Calculations with GFN1-xTB in tblite are used to identify which of 9 crystals of space group P3m1 reaches a bulk modulus of 67.1 GPa, within 0.5 GPa. The candidates are treated one at a time.

Earlier calculations provide the mean nearest-neighbour distance of each candidate, as listed below.

| candidate | mean nearest-neighbour distance (Å) |
|---|---|
| NbMo3Se4S4 | 2.497 |
| AlB3AsN3 | 1.750 |
| Al5GaAs3P3 | 2.395 |
| AlInP2 | 2.437 |
| ZrW3Se5S3 | 2.501 |
| NbW2MoS8 | 2.429 |
| NbW3SeS7 | 2.427 |
| AlIn3P3N | 2.387 |
| AlGa4InAs6 | 2.469 |

Earlier results for crystals of space group P3m1 show that those with a larger mean nearest-neighbour distance mostly have a lower bulk modulus, and this guides the choice among the candidates.

The first calculation, for AlB3AsN3, yields 70.5 GPa. Since the value is too high, the next candidate should have a larger mean nearest-neighbour distance. AlIn3P3N, with 2.387 Å, gives 68.3 GPa. The result exceeds the target, and the search turns to a larger mean nearest-neighbour distance. The choice is NbW3SeS7, at 2.427 Å, which yields 59.3 GPa. The last result lies below the target, which points to a crystal with a smaller mean nearest-neighbour distance. Al5GaAs3P3, at 2.395 Å, produces 67.4 GPa. This is the crystal the search was meant to find, and it took four runs to reach it.